**Adjusting pressure to reach a target lattice parameter b for HfTiTa2Si4 (Pmmm)**

Calculations with PBEsol in VASP 6.6.1 are used to find the pressure that gives HfTiTa2Si4 (Pmmm) a lattice parameter b of 4.3735 Å, with a tolerance of 0.0100 Å. Runs are available at 0, 5, 10, 15 and 20 GPa and at no intermediate or further settings.

Starting at 5 GPa, the calculated value is 4.4862 Å. So far the result is too high. From physics, pressure usually shortens the lattice parameters. Accordingly, 10 GPa was run next, and it gave 4.4269 Å.

Drawing a straight line through the last two points puts the target near 14.5 GPa. The run at 15 GPa, the nearest available setting, gives 4.3714 Å. The result is within the tolerance, which ends the search. In total, three runs were needed.

The table below lists all runs described above in the order in which they were carried out.

| pressure (GPa) | b (Å) |
|---|---|
| 5 | 4.4862 |
| 10 | 4.4269 |
| 15 | 4.3714 |